# Memo: which of the crystals that contain titanium meets the wanted transverse speed of sound

Out of 16 crystals that contain titanium, I want one whose transverse speed of sound comes to 5.395 km/s within 0.100 km/s. The calculations use PBEsol in the unnamed plane-wave code, and I do them for one candidate at a time. The candidates and their mean nearest-neighbour distances, taken from earlier calculations, are listed below.

```
candidate          mean nearest-neighbour distance (Å)
TiSiS4 (I4_1/amd)                                2.181
Ti6Co2NiW3 (Cmmm)                                2.608
TiCu4Ru (F-43m)                                  2.488
TiV3Al2C2 (P3m1)                                 2.193
TiVC2 (P4/mmm)                                   2.096
TiPt2Mo5 (P-4m2)                                 2.530
ZrTiAl4O10 (Amm2)                                1.869
TiWC (I-4m2)                                     2.041
TiWC2 (Pmm2)                                     2.164
HfTiSi3Ge (C2)                                   2.599
HfTi2N3 (I4/mmm)                                 2.087
ZrTiC2 (I4_1/amd)                                2.203
TiAlWMo (P4mm)                                   2.701
TiTaSi2 (P-6m2)                                  2.647
Ti2NiMo (P4/mmm)                                 2.642
Ti3Ni2Mo (P4/mmm)                                2.602
```

Earlier results for crystals that contain titanium show that those with a larger mean nearest-neighbour distance mostly have a lower transverse speed of sound. This relation guides the choice among the candidates. For TiVC2, the first candidate, I get 6.287 km/s. That is too high, so the next candidate should have a larger mean nearest-neighbour distance. I chose ZrTiC2, whose mean nearest-neighbour distance is 2.203 Å. It gives 5.341 km/s. This is the crystal I was looking for, so the search ends here.